The task is to find which of 11 films that contain strontium comes to an electron affinity of 0.515 eV, allowing 0.080 eV. The candidates are calculated with r2SCAN in GPAW, one at a time. From previous calculations, the band gap is known for all of the candidates. These values are collected in the table.

```
candidate,crystal structure,film,band gap (eV)
BaSrF4(100),P4/nmm,6.3 Å,6.0
SrCaPCl(110),P4/mmm,12.1 Å,1.1
BaSrTe2(001),–,"13 Å, Ba at the surface",2.0
SrSO3(010),P2_1/m,10.5 Å,4.5
SrCaOsH6(110),F-43m,10.4 Å,2.3
SrAgSF(100),P4/nmm,6.1 Å,0.9
SrWO4(001),I4_1/a,5.9 Å,4.9
SrZrO3(100),Pnma,8.7 Å,4.1
Sr3CrN3(0001),P6_3/m,5.2 Å,0.5
Sr3P4(010),Fdd2,8.6 Å,1.3
SrF2(110),fluorite,16.3 Å,6.3
```

Among films that contain strontium, the electron affinity has mostly been found to decrease as the band gap becomes larger in earlier results, so this helped decide which candidate to try next.

For the first candidate, SrAgSF(100), the calculated electron affinity is 2.753 eV.

The value is too high. The next choice is therefore SrF2(110), which has a larger band gap of 6.3 eV, and its result is 0.494 eV.

SrF2(110) reaches the target, with a value of 0.494 eV. In total, two runs were needed.